Worked solution: a target density of states near the Fermi level among crystals of space group I4_1/amd

I want to find, among 8 crystals of space group I4_1/amd, one with a density of states near the Fermi level of 0.475 states/eV per atom within 0.009 states/eV per atom. Each candidate is calculated separately with LDA in VASP 6.6.1. I did not relax the structures again, as this had been done beforehand with r2SCAN.

I use the known mean atomic mass of the candidates, given in the following table.

```
candidate  mean atomic mass (u)
La2BiTe                     154
NbO2                         42
MoB                          53
LiTiO2                       22
IrO2                         75
TiNbN2                       42
Sn                          119
InCuSe2                      84
```

Among crystals of space group I4_1/amd, a higher mean atomic mass has mostly gone with a higher density of states near the Fermi level in earlier results, and this guides my choice.

1. For MoB, my first candidate, I obtain 0.334 states/eV per atom.
2. Too low. I move to a higher mean atomic mass and choose InCuSe2 (84 u), which gives 0.476 states/eV per atom.

This crystal meets the requirement, and the search ends.